Using PBEsol in GPAW 26.7.0, I searched for the pressure at which CdHgSeS (R3m) has a lattice parameter c of 20.338 Å, to within 0.020 Å. The available runs cover 0, 1, 2 and 4 GPa and nothing in between.

The first run, at 0 GPa, gives 20.753 Å.

With the value too high, I used what is known from physics: pressure usually shortens the lattice parameters. That pointed me to 2 GPa, and the run gave 20.531 Å.

From a straight line through the last two runs I expect the target near 3.7 GPa, so I go to 4 GPa, the closest available. The result is 20.341 Å.

That is within the tolerance, so I ended the search here after three runs.